I searched for the strain along [100] under uniaxial stress that gives SiGe3O8 (C2/m) a minimum direct gap of 4.66 eV, accepting a deviation of 0.01 eV. All runs used G0W0@PBE with VASP 6.6.1. The crystal structures had been relaxed with PBEsol before these calculations. Please keep in mind that only -2.4, -1.6, -0.8 and 0 % can be computed. Intermediate settings are not accessible.

At 0 %, the calculation gives 4.59 eV.

Since the starting point was an extreme setting and the result was too low, the search can only move in one direction. The next candidate is -1.6 %, and it yields 4.66 eV. This meets the target within the tolerance. The search is complete after two runs.